Using PBE in CP2K, we search for the strain along [001] under uniaxial stress at which the volume per atom of ZrCo2Si2 (I4/mmm) equals 13.597 Å³, give or take 0.010 Å³. Calculations are available only at -1.5, 0, +1.5 and +3 %, so the answer has to be one of these settings.

Starting at 0 %, we find 13.493 Å³. The value so far is too low. Since stretching a crystal usually gives it more volume, the next setting to try is +1.5 %, which gives 13.591 Å³. This lies within the tolerance, so 13.597 Å³ counts as reached after two runs in total.